At what strain along [11-20] under uniaxial stress does Zn2SeS (P3m1) reach a minimum direct gap of 1.386 eV, to within 0.008 eV? I run PBE calculations in VASP 6.6.1 to answer that. I can run the calculations at 0, +1.5, +3 and +4.5 % and at no other settings.

The first result, at +1.5 %, is 1.329 eV.
Too low so far, and one point does not show which way to move. A second run at 0 % gives 1.383 eV.
This meets the target 1.386 eV within the tolerance, so no further runs are needed.